## A search among crystals that contain silicon for a chosen longitudinal speed of sound

The task: among 11 crystals that contain silicon, find one with a longitudinal speed of sound of 4.3 km/s, within 0.1 km/s. Each candidate is calculated in turn with PBEsol in VASP.

Below is the volume per atom of each candidate, taken from earlier calculations.

| candidate | structure | volume per atom (Å³) |
|---|---|---|
| MoSiC2 | P6_3mc | 11.498 |
| CoNiSi4 | P4/mmm | 12.645 |
| SiO2 | P4_2/mnm | 7.867 |
| Sr3Ga3Si2GeH3 | R3 | 18.256 |
| Si10GeSn | Pm | 21.276 |
| Pt2SiGe | P4mm | 15.042 |
| MgCu2SiSe2S2 | Fmm2 | 19.845 |
| BaMgSi | P4/nmm | 27.213 |
| Si3PbC4 | P3m1 | 12.072 |
| RuWSi2 | Heusler | 13.148 |
| NbFeCoSi | F-43m | 12.198 |

Among crystals that contain silicon, a larger volume per atom mostly goes with a lower longitudinal speed of sound. Earlier results show this. We use it to pick the next candidate. First up: Sr3Ga3Si2GeH3, with a longitudinal speed of sound of 5.0 km/s. Above target, so the search turns to a larger volume per atom. MgCu2SiSe2S2 has 19.845 Å³ and gives 5.1 km/s. This goes against the rule of thumb. MgCu2SiSe2S2 moved the result away from the target. Other factors matter besides volume per atom. The search continues. Since the value is too high, the search moves to a larger volume per atom and takes Si10GeSn (21.276 Å³), which yields 7.2 km/s. For Si10GeSn, the value went the wrong way. So volume per atom alone does not decide the result. We continue. Since the value lies above the target, BaMgSi is chosen for its larger volume per atom of 27.213 Å³. It yields 4.3 km/s. That is close enough to 4.3 km/s. The search ends after four runs.